The aim is to find, among 15 crystals of three elements, a crystal whose Debye temperature is 790.2 K to within 20.0 K. The Debye temperature was computed with PBEsol in Quantum ESPRESSO, one candidate at a time.

The mean atomic mass of every candidate is known in advance and is listed below.

```
candidate,structure,mean atomic mass (u)
Al2InNi3,P-3m1,57.5
GaB3P4,P-43m,28.3
Al2NiOs,P4/mmm,75.7
AlBAs2,P-4m2,46.9
YGaN2,P-4m2,46.7
ZrHf3N4,Pm-3m,85.3
LaIr2Si2,I4/mmm,115.9
Be2SeS,P-4m2,32.3
Ca3AsBr3,Pm-3m,62.1
Ba4Se3S,Pm-3m,102.3
ZnSiS3,Cc,37.9
Zn2BeS3,P3m1,39.3
ScPO4,Cmmm,23.3
HfNbC,R3m,94.5
Pb2SeS,P-3m1,131.4
```

The choice is guided by earlier results for crystals of three elements: those with a higher mean atomic mass mostly have a lower Debye temperature.

For the first candidate, LaIr2Si2, the calculation yields a Debye temperature of 395.9 K. Since the result is too low, we moved to a lower mean atomic mass and calculated AlBAs2 (46.9 u), obtaining 476.5 K. Too low a value calls for a lower mean atomic mass. The next candidate is GaB3P4, at 28.3 u, and it gives 782.4 K. With this result, the crystal is identified after three runs.